Which of these 14 crystals of three elements has a volume per atom of 15.87 Å³, within 0.60 Å³? I calculated the volume per atom with r2SCAN in the unnamed code, one candidate at a time.

Known mean atomic mass of the candidates:

```
candidate     structure  mean atomic mass (u)
HfTiC               R3m                  79.5
ZrTiO4             Cmmm                  33.8
Ti3InC            Pm-3m                  54.1
MgZn3S4            P3m1                  43.6
GdPtSb     half-Heusler                 158.0
AlBN2             P-4m2                  16.5
Al2Cu3Pt3          R-3m                 103.7
Ga6AsN5            P31m                  46.9
YGa2N3           P2_1/m                  45.1
HfZn2Ga          P4/mmm                  94.7
K4CdP2             R-3m                  47.2
HgSn3Se4           R-3m                 109.1
ZrCuGe2          P4/nmm                  75.0
TaMo3N4            C2/m                  65.6
```

For crystals of three elements, earlier results point to a pattern: a higher mean atomic mass usually comes with a larger volume per atom. That is what I went by here.

The search starts at YGa2N3, whose volume per atom is 13.00 Å³.

Since the result is below the target, I picked Ti3InC, with a higher mean atomic mass of 54.1 u. Its result is 15.15 Å³.

From a linear estimate over the last two runs, the mean atomic mass should be about 57.1 u. The closest remaining candidate is TaMo3N4 at 65.6 u, which gives 10.20 Å³.

TaMo3N4 broke the rule of thumb, moving away from the target, so mean atomic mass is only a rough guide. The search continued. To bring the value up I chose HfZn2Ga, with a higher mean atomic mass (94.7 u). It gives 16.00 Å³.

That is close enough to 15.87 Å³, so the search ends with this crystal.